The question is which share of Ge replaced by Sn gives Si2Ge (I-4m2) a density of 3.72 g/cm³, to within 0.03 g/cm³, and it is answered by r2SCAN calculations in VASP. Here the available settings are 0, 25, 50, 75 and 100 %, and results exist for no others.

We begin at 25 % and obtain 3.57 g/cm³. Since the result is too low and a single point gives no direction, a second run at 0 % is needed. It yields 3.41 g/cm³. Drawing a straight line through the last two results, we expect the target near 48 %. We therefore run at 50 %, the closest available setting, and obtain 3.71 g/cm³. The result agrees with 3.72 g/cm³ to within the tolerance, and no further runs are needed.

Taken together, the runs described so far are these, listed in the order in which they were performed:

\begin{tabular}{lr}
\hline
share replaced (\%) & density (g/cm³) \\
\hline
25 & 3.57 \\
0 & 3.41 \\
50 & 3.71 \\
\hline
\end{tabular}